### Finding the pressure that gives ScCu3Se3 (R-3) the wanted lattice parameter c

We look for the pressure that brings the lattice parameter c of ScCu3Se3 (R-3) to 18.53 Å, with a tolerance of 0.04 Å. The calculations use PET-OMat-S+D3(BJ) as implemented in UPET. We can run calculations at 0, 5, 10 and 15 GPa, and at no other settings.

The first run, at 0 GPa, gives 18.90 Å. So far the value is too high. Since pressure usually shortens the lattice parameters, the next run moves to the side that this points to, with 10 GPa, and gives 18.28 Å. A linear estimate through the two most recent results points to about 6.0 GPa. At 5 GPa, the nearest setting available, we get 18.54 Å. With 18.54 Å at 5 GPa, the target of 18.53 Å is reached, after three runs.